# Biaxial strain in the (100) plane as a control parameter for the volume per atom of WMoSi3Ge (Amm2)

The aim here is to find the biaxial strain in the (100) plane at which the volume per atom of WMoSi3Ge (Amm2) equals 13.75 Å³ to within 0.02 Å³. The calculations use PBEsol as implemented in VASP 6.6.1. Calculations are available only at -0.5, 0, +0.5 and +1 %.

The first run, at -0.5 %, gives 13.60 Å³. It is known that stretching a crystal usually gives it more volume. Given a result that is too low, the search continued with 0 %, which gave 13.71 Å³. The result approached the target but did not reach it. A further step to +0.5 % gives 13.83 Å³. Between 0 % and +0.5 % no further setting is available, and neither of their results lies within the tolerance of the target value. The target, 13.75 Å³, would be reached at about +0.17 % on a straight line between them. The closest result is that of 0 %, 13.71 Å³.